Searching among crystals that contain indium for a target effective electron mass

For a set of 10 crystals that contain indium, the task is to find one with an effective electron mass of 0.14 mₑ, within 0.01 mₑ. Candidates are calculated one by one with LDA in GPAW. The table below lists the minimum direct gap of every candidate, taken from earlier calculations.

| candidate | structure | minimum direct gap (eV) |
|---|---|---|
| Sc3AlIn2N6 | C2/m | 0.854 |
| ScInN2 | P3m1 | 1.597 |
| LiInS2 | P3m1 | 0.579 |
| AlGa6InAs8 | I-42m | 0.538 |
| InI | Cmcm | 0.809 |
| Ga3InSeS3 | P3m1 | 1.072 |
| Al3InSb4 | P-4m2 | 1.052 |
| InAsO4 | I4_1/a | 1.687 |
| In4SeS3 | P3m1 | 0.612 |
| In2SeS | Pmn2_1 | 1.168 |

Among crystals that contain indium, a larger minimum direct gap has mostly come with a larger effective electron mass in earlier results. The search used this to decide which candidate to try. For the first candidate, InAsO4, the result is 0.21 mₑ. Too high, so a crystal with a smaller minimum direct gap is tried: In2SeS, at 1.168 eV, which gives 0.18 mₑ. This is too high, so a crystal with a smaller minimum direct gap is next: Al3InSb4, whose minimum direct gap is 1.052 eV. It gives 0.15 mₑ. This is within the tolerance, and the search ended after three runs with this crystal.